Searching crystals that contain tin for a wanted Grüneisen parameter

We're looking through 10 crystals that contain tin for a Grüneisen parameter of 1.47, with a tolerance of 0.04. The Grüneisen parameter of each candidate is calculated with PET-OMAD-S in UPET 0.3.1 as we go. From earlier calculations we already know the formation energy of each candidate:

```
candidate     structure  formation energy (eV/atom)
NaSnN            P6_3mc                       -0.17
MgCuSn     half-Heusler                       -0.20
MgAuSn     half-Heusler                       -0.47
LaSn2Pb          P4/mmm                       -0.51
SiGe2Sn           P-4m2                        0.06
CdSnSe2            R-3m                       -0.46
Pt3Sn        Cu3Au type                       -0.40
LiMgPtSn          F-43m                       -0.68
Mg8Ge3Sn          Pm-3m                       -0.26
V2Sn             I4/mmm                       -0.08
```

Because earlier results for crystals that contain tin show a higher formation energy mostly paired with a smaller Grüneisen parameter, the formation energy guides which candidate to try. We start with LaSn2Pb, whose Grüneisen parameter comes out as 1.57. The result exceeds the target, and the search turns to a higher formation energy. The choice is CdSnSe2, at -0.46 eV/atom, which yields 2.22. Here the rule of thumb fails, since CdSnSe2 ends up further from the target, so something besides the formation energy plays a part. Since the value exceeded the target, the next candidate was NaSnN, with a higher formation energy of -0.17 eV/atom. Its result was 1.23. Taking a straight line through the last two results, the target lands at a formation energy near -0.24 eV/atom, so we try Mg8Ge3Sn, at -0.26 eV/atom, and get 1.48. So this is the crystal we were looking for.